The search covers 14 crystals that contain indium, of which one with a formation energy of −1.6558 eV/atom, to within 0.1000 eV/atom, is required. Each candidate is calculated individually with SevenNet-0+D3(BJ) in SevenNet. The table below lists the volume per atom of each candidate, taken from earlier calculations.

```
candidate    structure  volume per atom (Å³)
Ga3InAs4            Cm                24.252
SrLi3InTe4       P-43m                32.755
In2O3             R-3c                13.052
In2CdO4         spinel                14.229
AlGa3In2As6       P3m1                24.697
In2AsP             R3m                26.807
AlInO3              Cm                11.249
In2Pb2O5          Ima2                16.358
In2HgSe4           I-4                28.434
ZnIn2Se4          Aem2                26.767
Sc3InO6             Pc                11.632
LaInO3            Pnma                14.201
In3TeSeS            Cm                30.261
Sc2AlInN4        I-4m2                10.995
```

Previous results for crystals that contain indium indicate that the formation energy is mostly higher where the volume per atom is larger. This relation informs the selection.

The search begins with AlInO3, whose formation energy is calculated to be −2.2487 eV/atom. The result lies below the target. A candidate with a larger volume per atom is therefore selected, namely In2Pb2O5, at 16.358 Å³, and its calculation yields −1.3556 eV/atom. A linear estimate from the last two results suggests a volume per atom of roughly 14.641 Å³. Among the candidates left, In2CdO4 (14.229 Å³) is nearest, and its calculation yields −1.5471 eV/atom. A straight line through the last two results places the target at a volume per atom of about 13.021 Å³. Of the remaining candidates, In2O3 comes closest, with 13.052 Å³, and gives −1.6786 eV/atom. This crystal is therefore the one sought, and the search ends.